Using PET-OMAD-S in UPET, we calculate the heat capacity at 300 K of 13 crystals that contain silicon one by one until one comes within 0.3 J/(K·mol of atoms) of 23.1 J/(K·mol of atoms). Known mean atomic mass of the candidates:

```
candidate,mean atomic mass (u)
Sc2Si2O7 (C2/m),23.46
SrAl2Si2 (P-3m1),39.55
VCoSi (half-Heusler),45.99
W3Si (Pm-3n),144.90
Hf4Si3GeS4 (I-42m),83.26
SiSe2 (Cc),62.01
TaSiAs (P4/nmm),94.65
SnSiO4 (I4_1/amd),35.13
LaCo2Si2 (I4/mmm),62.59
Li4Al4Si3Ge (P-43m),24.38
ZrSiO4 (I4_1/amd),30.55
SrPd2Si2 (I4/mmm),71.33
Cu2HgSiSe4 (I-42m),83.96
```

Earlier results for crystals that contain silicon show that those with a higher mean atomic mass mostly have a higher heat capacity at 300 K. We use that to pick the next candidate.

1. The first candidate, ZrSiO4, gives 16.9 J/(K·mol of atoms).
2. The result is below the target, so we move to a higher mean atomic mass and try TaSiAs, at 94.65 u. It gives 22.7 J/(K·mol of atoms).
3. To bring the value up, we choose a crystal with a higher mean atomic mass, namely W3Si (144.90 u). The result is 23.2 J/(K·mol of atoms).

The result falls inside the tolerance, so this crystal is the one we were after.